The volume per atom of Hf3NbO8 (Amm2) as a function of biaxial strain in the (001) plane, and where it meets the target

The question is at which biaxial strain in the (001) plane the volume per atom of Hf3NbO8 (Amm2) reaches 11.47 Å³, to within 0.02 Å³. We answer it by calculation with CHGNet 0.3.0 in the chgnet package. We should keep in mind that runs can only be made at the following settings: 0, +0.75, +1.5 and +2.25 %.

We begin at 0 % and obtain 11.24 Å³. The value so far is too low. Since stretching a crystal usually gives it more volume, the next setting should lie on the side this indicates, and so we take +0.75 %, which gives 11.35 Å³. The straight line through the two most recent results crosses the target close to +1.57 %. So we run at +1.5 %, the nearest setting, and get 11.46 Å³. This result is within the tolerance, so the search is finished.